The question is which of 14 crystals that contain silicon reaches an electronic permittivity of 3.92, within 0.20. Each candidate is calculated in turn, with PBE in VASP. Earlier calculations give the band gap of each candidate. The table lists them.

| candidate | band gap (eV) |
|---|---|
| Sc2TiSiO7 (Cm) | 3.98 |
| Si3Ge2SnN8 (Pm) | 2.35 |
| Zr2TiSiO8 (I-4m2) | 3.50 |
| Si2P2O (Cmc2_1) | 1.50 |
| Si3Ge3N8 (R3) | 2.84 |
| SiGe5N8 (F-43m) | 1.91 |
| ZrSi3O8 (C2/m) | 3.01 |
| ZrTiSi2O8 (P3) | 4.12 |
| SiO2 (Cc) | 5.55 |
| Hf2SiSnO8 (P2) | 3.58 |
| Si9Ge (I-4) | 0.60 |
| MgSiP2 (I-42d) | 1.37 |
| Zr2SiSnO8 (I-4m2) | 3.40 |
| SiGeO4 (P-42_1m) | 2.63 |

For crystals that contain silicon, earlier results link band gap and electronic permittivity. A larger band gap mostly comes with a lower electronic permittivity. The choice below follows this. The search starts with SiO2. Result: 2.19. The result is too low. Next is a crystal with a smaller band gap: ZrTiSi2O8, with 4.12 eV. It gives 2.61. Too low. So the next candidate has a smaller band gap. This is Hf2SiSnO8, at 3.58 eV. Result: 4.48. A straight line through the last two results puts the target at a band gap of about 3.74 eV. Of the candidates left, Sc2TiSiO7 comes nearest with 3.98 eV, and it gives 4.10. This crystal meets the target. The search is complete.